# Crystals that contain gallium: screening by band gap

Goal: find, among 14 crystals that contain gallium, a crystal whose band gap is 1.234 eV within 0.060 eV. Calculations use HSE06+D4 in the unnamed code, one candidate at a time. The geometries used here come from an earlier relaxation with PBEsol.

Below, each candidate with its mean atomic mass, which is known beforehand.

| candidate | structure | mean atomic mass (u) |
|---|---|---|
| Ga3As2P | Imm2 | 65.0 |
| GaInAs2 | P3m1 | 83.6 |
| Ga3In4As7 | R3m | 85.2 |
| GaIn2As2P | Cm | 80.0 |
| Ga3In2N5 | R3m | 50.9 |
| GaInBiAs | R3m | 117.1 |
| Ga7SbAs6 | R3m | 75.7 |
| GaInN2 | R3m | 53.1 |
| Al2Ga3InAs6 | P31m | 69.0 |
| Ga4SbP3 | R3m | 61.7 |
| Ga2In2AsP3 | Cm | 67.1 |
| GaAlAs2 | P3m1 | 61.6 |
| AlGa3In2As6 | P31m | 76.3 |
| Al2Ga3N5 | R3m | 33.3 |

Earlier results for crystals that contain gallium show that those with a higher mean atomic mass mostly have a smaller band gap. This guides the choice among the candidates.

First candidate: Ga4SbP3, with a band gap of 0.497 eV.

With the value too low, Ga3In2N5 comes next for its lower mean atomic mass of 50.9 u, and it gives 1.249 eV.

This is the crystal we were looking for, so the search stops here.